The question addressed here is which of 13 crystals that contain sulfur reaches a density of 4.1 g/cm³, with a tolerance of 0.1 g/cm³. It is answered by calculating the density with PBE in VASP, candidate by candidate. The mean atomic mass of each candidate is already known and is listed below.

| candidate | mean atomic mass (u) |
|---|---|
| Ag3Bi2SbS6 (P-3m1) | 88.0 |
| Bi4TeSO4 (P4/mmm) | 106.0 |
| Pb5TeS4 (P-1) | 129.2 |
| CdHgSeS (R3m) | 106.0 |
| MgCdHg2Te3S (Pmm2) | 119.1 |
| Mg2Cd2TeS3 (P3m1) | 62.2 |
| Zn2Hg3PbS6 (P3m1) | 94.3 |
| CsW2S6 (Fd-3m) | 77.0 |
| Cd3HgSe2S2 (P3m1) | 95.0 |
| Sn4Pb2Se5S (Cm) | 109.7 |
| Cr3AlCd2S8 (R-3m) | 47.4 |
| Ga4Tl4Te6SeS (Amm2) | 123.3 |
| Cd5TeSe2S2 (I-4m2) | 91.2 |

In earlier results for crystals that contain sulfur, those with a higher mean atomic mass have, for the most part, a higher density. The selection of candidates takes this into account.

Calculated first, Ag3Bi2SbS6 gives a density of 6.6 g/cm³. That is too high, so the next candidate has a lower mean atomic mass: Cr3AlCd2S8, at 47.4 u. It gives 4.0 g/cm³. The result is within the tolerance, and the search ends with this crystal.